Target Debye temperature among crystals that contain lithium

Among 12 crystals that contain lithium, we look for one with a Debye temperature of 440.4 K within 10.0 K. The Debye temperature is calculated for one candidate at a time with PET-OMat-S in UPET. We list the mean nearest-neighbour distance of the candidates in the table below. The values are taken from earlier calculations.

```
candidate    structure  mean nearest-neighbour distance (Å)
Li2ZrWO6            R3                                1.974
SrCa5Li3Pt3         Cm                                2.785
LiMgSb          P6_3mc                                2.856
LiGaTe2          I-42d                                2.690
LiTi2         P6_3/mmc                                2.660
LiPSe2          P4/mmm                                2.597
Li2IrO3           C2/m                                1.883
LiPt7            Fm-3m                                2.775
Li18Ga5Si3        P3m1                                2.565
SrLiAlIn2P4      P-42m                                2.536
Li4NiRu3O8        R-3m                                2.080
LiAu2H6           P321                                1.841
```

The choice of candidates is guided by earlier results for crystals that contain lithium. In these, the Debye temperature is mostly lower when the mean nearest-neighbour distance is larger.

For LiPt7, the first candidate, the Debye temperature is 260.7 K. Too low a result calls for a smaller mean nearest-neighbour distance. The candidate Li4NiRu3O8, at 2.080 Å, gives 441.7 K. The result agrees with the target of 440.4 K within the tolerance. This crystal is the one looked for.